For TaCo6Mo (P4/mmm), the biaxial strain in the (001) plane is to be found at which the density of states near the Fermi level equals 0.87 states/eV per atom to within 0.01 states/eV per atom. The question is answered by calculations with PBE, using VASP. No settings other than 0, +1.5, +3 and +4.5 % were considered in the calculations.

The search is started at 0 %, where 0.91 states/eV per atom is obtained.

The extreme setting used first gave too high a value. Consequently, only the settings on one side were left to be tried, and the run with +3 % followed, yielding 0.78 states/eV per atom.

A straight line through the last two runs reaches the target at about +0.9 %. The nearest available setting is +1.5 %, which gives 0.87 states/eV per atom.

The target 0.87 states/eV per atom is thereby reached within the tolerance, and no further runs were made.